The exercise asked which of 11 crystals with the fcc structure had an elastic constant C11 of 341.55 GPa, within 20.00 GPa. The elastic constant C11 was calculated with SevenNet-l3i5 in SevenNet, one candidate at a time. The table below lists the mean nearest-neighbour distance of each candidate, taken from earlier calculations.

| candidate | mean nearest-neighbour distance (Å) |
|---|---|
| Pt | 2.812 |
| Ir | 2.741 |
| In | 3.393 |
| Li | 3.053 |
| Ni | 2.484 |
| Al | 2.856 |
| Sr | 4.263 |
| Re | 2.776 |
| Cu | 2.555 |
| Au | 2.949 |
| Fe | 2.470 |

Earlier data on crystals with the fcc structure showed a larger mean nearest-neighbour distance mostly paired with a lower elastic constant C11. The next candidate was chosen with this in mind. Starting with Pt, we found an elastic constant C11 of 295.18 GPa. The last value fell short of the target, so Ir, with its smaller mean nearest-neighbour distance of 2.741 Å, was calculated next, giving 461.58 GPa. Being too high, the result led to the choice of Re, a crystal with a larger mean nearest-neighbour distance of 2.776 Å, which yielded 455.14 GPa. After three runs, the search was stopped. The results gathered and the guiding rule placed the mean nearest-neighbour distance of the wanted crystal between 2.776 Å and 2.812 Å, but no remaining candidate had a value there. Of the crystals computed, Pt came closest, with 295.18 GPa.